We are looking among 14 crystals that contain tellurium for one with a volume per atom of 22.7 Å³, give or take 0.6 Å³. Candidates are calculated one by one with PBE in VASP.

The table gives the mean atomic mass of each candidate, which is known in advance.

| candidate | structure | mean atomic mass (u) |
|---|---|---|
| In3Mo3Te | Pm-3m | 108.6 |
| NbVTe4 | Cmmm | 109.0 |
| Bi4Te3 | R-3m | 174.1 |
| SiBi2Te5 | Pbam | 135.5 |
| ZnBe2Te2O | P6/mmm | 59.1 |
| Te7Se | Fm-3m | 121.5 |
| Te2O | P6/mmm | 90.4 |
| Rb3LuTe4 | Pm-3m | 117.7 |
| GaTeCl3 | cubic perovskite | 60.7 |
| Be7Te | I4/mmm | 23.8 |
| Zn3BeTe4 | Cm | 89.4 |
| Na3TeH | Cm | 39.5 |
| InReSb2Te | P-4m2 | 134.4 |
| MgCdTeS | P3m1 | 74.1 |

For crystals that contain tellurium, earlier results point to a trend: the mean atomic mass and the volume per atom mostly rise together. So a higher mean atomic mass suggests a larger volume per atom, and we pick accordingly.

The first candidate is InReSb2Te, and its volume per atom comes out at 28.1 Å³. That is too high, so we move to a crystal with a lower mean atomic mass: Zn3BeTe4, at 89.4 u. It gives 27.7 Å³. Too high. Next is ZnBe2Te2O, whose mean atomic mass is lower at 59.1 u, and it gives 26.1 Å³. Above target, so on to Na3TeH, where the mean atomic mass is lower (39.5 u). It gives 21.6 Å³. Summary of where the search ended: after four runs, the results and the guiding rule point to a mean atomic mass between 39.5 u and 59.1 u. None of the candidates we have not yet tried sits in that window. For reference, the nearest value we found was 21.6 Å³, for Na3TeH.